We want the band gap of Zn2SiGeN4 (Pc) to come to 2.702 eV, within 0.020 eV, and ask which biaxial strain in the (001) plane achieves this. The answer comes from PBEsol calculations in GPAW. Only the settings 0, +0.75, +1.5 and +2.25 % are open to calculation, and no values in between can be tried.

We begin at +0.75 % and obtain 2.592 eV. Too low, then. One point says nothing about direction, so we add a run at +2.25 % and obtain 2.366 eV. The last two points, joined by a straight line, reach the target at about +0.02 %. At 0 %, the nearest setting, the result is 2.695 eV. This is within the tolerance, and the search ends here after three runs.